Target density of Si3N4 (P6_3/m) via control of biaxial strain in the (10-10) plane

The question is at which biaxial strain in the (10-10) plane the density of Si3N4 (P6_3/m) equals 3.27 g/cm³, to within 0.01 g/cm³. It is answered by PET-OMat-S+D3(BJ) calculations carried out in UPET. Runs are available only at the following settings: -2, -1, 0, +1 and +2 %.

At 0 %, the calculated value is 3.19 g/cm³.

Because stretching a crystal usually lowers its density, and the value obtained so far is too low, the search moves to -2 %. This run gives 3.27 g/cm³.

This is within the tolerance, and the search ends.